Among 14 crystals of space group I-4m2, we look for one whose minimum direct gap lies within 0.10 eV of 1.23 eV. The calculations use GPAW 26.7.0 at the MS2 level, one candidate at a time. Before these calculations, all structures had been relaxed with PBEsol.

The mean atomic mass of each candidate is already known and is listed below.

| candidate | mean atomic mass (u) |
|---|---|
| ZrHfSi2O8 | 37.8 |
| GaIn2P3 | 65.4 |
| Al3Sb2As | 66.6 |
| MgZn2O3 | 33.8 |
| MgScTe2I | 90.3 |
| Al3AsP2 | 36.3 |
| HfSi2SnO8 | 40.1 |
| MgScSe2I | 70.8 |
| MgZn2Se3 | 65.3 |
| Sc2TeSe2 | 75.1 |
| Al2GaP3 | 36.1 |
| ZnCd2Te3 | 112.2 |
| In3SbP2 | 88.0 |
| AlIn2P3 | 58.3 |

The search draws on a trend seen in earlier results for crystals of space group I-4m2, where a higher mean atomic mass mostly comes with a smaller minimum direct gap.

The first candidate is Al2GaP3, with a calculated minimum direct gap of 2.29 eV.

Too high. The next choice is AlIn2P3, whose mean atomic mass of 58.3 u is higher, and it yields 1.86 eV.

Linear estimate for the mean atomic mass at the target: about 90.8 u. Nearest remaining candidate: MgScTe2I, at 90.3 u, giving 1.20 eV.

The value is close enough to 1.23 eV, so this is the crystal required.